We seek the biaxial strain in the (001) plane that brings the minimum direct gap of SiGe5N8 (Pm) to 2.300 eV. The tolerance is 0.010 eV. Calculations use PBEsol in GPAW. Calculations are available only at -0.8, 0, +0.8 and +1.6 %.

Run one uses 0 % and gives 2.374 eV. The result is too high. To find the direction, we run at +0.8 % and obtain 2.295 eV. It matches the target of 2.300 eV within the tolerance. No further runs are needed.